For 11 films that contain antimony, the question is which one has an ionisation energy of 5.2 eV, give or take 0.1 eV. The ionisation energy of each candidate is calculated in turn with PBEsol in VASP. The table below lists the mean nearest-neighbour distance of each candidate, taken from earlier calculations.

\begin{tabular}{lrrr}
\hline
candidate & crystal structure & film & mean nearest-neighbour distance (Å) \\
\hline
In3SbAsP(11-20) & P3m1 & 8.7 Å & 2.6113 \\
AlIn2SbP2(100) & Imm2 & 4.2 Å & 2.4518 \\
Ga2InSb2As(11-20) & P3m1 & 6.5 Å & 2.5959 \\
In3Sb2As(010) & Imm2 & 20.3 Å & 2.7012 \\
Sb2TeSeS(010) & P2\_1/m & 8.1 Å & 2.5644 \\
KHgSb(11-20) & P6\_3/mmc & 7.2 Å & 2.9619 \\
NaSbO2(001) & C2/c & 6.6 Å & 2.0659 \\
ZnSiSbAs(11-20) & R3m & 4.1 Å & 2.3685 \\
YbMg2Sb2(0001) & P-3m1 & 7.4 Å & 2.8445 \\
Al2Ga3Sb5(11-20) & R3m & 8.7 Å & 2.6475 \\
Al3SbAsP(010) & Cm & 4.1 Å & 2.3801 \\
\hline
\end{tabular}

Among films that contain antimony, a larger mean nearest-neighbour distance has mostly gone with a lower ionisation energy in earlier results, and the search uses this as a guide.

First in line is Al3SbAsP(010), with an ionisation energy of 5.6 eV. With the result too high, Sb2TeSeS(010) follows, having a larger mean nearest-neighbour distance of 2.5644 Å. It gives 5.0 eV. Drawing a straight line through the last two points, the target lies near a mean nearest-neighbour distance of 2.5030 Å. The closest candidate left is AlIn2SbP2(100), at 2.4518 Å, with a result of 5.1 eV. Here the search is complete. This is the crystal that matches 5.2 eV.